Goal: find which of 13 crystals that contain copper comes to a bulk modulus of 103.8 GPa, within 7.0 GPa. I ran PET-OMAD-S in UPET, one candidate after another. From earlier calculations I have the volume per atom for every candidate:

```
candidate,structure,volume per atom (Å³)
CuPtSb2,P-3m1,19.90
Cu2As,P4/nmm,13.74
TiGaCu2,Heusler,13.10
Y4CuIr3,Im-3m,19.49
Ti2CuRu,P4/mmm,14.08
CuAgAu4Sn6,R3,21.81
CuIr,P4/nmm,12.88
InCuO2,R-3m,13.65
CaCu2SiTe4,I-42m,28.70
CuIr,R-3m,12.93
ZnCuAgSiS4,I-4,18.82
CuIr,CsCl type,12.66
Cu2AuPdSn2,I4mm,16.97
```

In earlier results for crystals that contain copper, the bulk modulus is mostly lower when the volume per atom is larger. This trend guides the choice.

The first candidate is CuIr (CsCl type), and its bulk modulus comes out as 246.6 GPa.

To bring the value down I chose CuAgAu4Sn6, with a larger volume per atom (21.81 Å³). It gives 82.3 GPa.

Drawing a straight line through the last two results points to a volume per atom near 20.61 Å³. I ran CuPtSb2, with 19.90 Å³, and got 99.6 GPa.

This crystal fits the target within the tolerance, and I stopped the search after three runs.